Target: a formation energy of −1.757 eV/atom within 0.020 eV/atom, among 11 crystals of space group I422. Each candidate is calculated in turn with PBEsol in GPAW. The mean nearest-neighbour distance of the candidates, from earlier calculations:

| candidate | mean nearest-neighbour distance (Å) |
|---|---|
| NaLiIn2Te4 | 2.9667 |
| V10SiPbB4 | 2.1850 |
| Cd4AuRh | 2.7781 |
| BaSrO4 | 1.8935 |
| GaIn3Te4 | 2.9780 |
| ScNbGe4 | 2.7275 |
| ScNbSn4 | 2.9088 |
| In4CuAg | 2.8082 |
| AuRhBi4 | 2.9803 |
| ScNbPb4 | 2.9881 |
| ZnAl4Ni | 2.5155 |

Among crystals of space group I422, those with a larger mean nearest-neighbour distance have mostly had a higher formation energy in earlier results, which guides the search.

ScNbPb4 first. Its formation energy comes out as −0.017 eV/atom. Above the target, so a smaller mean nearest-neighbour distance is tried next. BaSrO4, at 1.8935 Å, gives −1.763 eV/atom. Match found after two runs: this crystal meets −1.757 eV/atom within tolerance.